The search covers 14 crystals of space group Immm. The goal is a Debye temperature of 274 K within 20 K, calculated for each candidate in turn with SevenNet-l3i5 in SevenNet.

The table below lists the mean atomic mass of every candidate, which is already known.

| candidate | mean atomic mass (u) |
|---|---|
| YCr2B6 | 28.64 |
| Co2Ir | 103.36 |
| Ru3WO8 | 51.25 |
| Ti2NbWO8 | 41.71 |
| AlGaIn2Te3Se | 98.51 |
| MoPb3O8 | 70.46 |
| Mo3PbO8 | 51.92 |
| CoMo3 | 86.70 |
| AlMo3 | 78.71 |
| Zr2MoN3 | 53.40 |
| Mg5Zn2O7 | 26.02 |
| TaNbB4 | 52.85 |
| Hf3CN2 | 95.92 |
| Zr2HfN3 | 67.16 |

Earlier results for crystals of space group Immm show that a higher mean atomic mass mostly goes with a lower Debye temperature. We use this to choose the next candidate.

The first candidate is AlGaIn2Te3Se, and its Debye temperature comes out as 196 K. Since the value falls short of the target, CoMo3 comes next, with a lower mean atomic mass of 86.70 u. It gives 288 K. That matches the target of 274 K, and the search ends after two runs.